Finding the biaxial strain in the (001) plane that gives Ba2TaFeO6 (P4/mmm) the wanted density

For Ba2TaFeO6 (P4/mmm), we look for the biaxial strain in the (001) plane at which the density comes to 7.32 g/cm³, allowing 0.01 g/cm³ either way. We use PBE in VASP for each calculation. One practical point before we go on: calculations can be done only at -3, -2, -1 and 0 %.

At −2 %, the first calculation gives 7.38 g/cm³. Our result is too high, so we need to move the setting. We know that stretching a crystal usually lowers its density. That points us to 0 %, which gives 7.26 g/cm³. With a straight line through the two latest results, we expect the target near −1.0 %. The nearest setting we have is −1 %, and there we get 7.32 g/cm³. Good, that lies within the tolerance of the target value. The search ends here.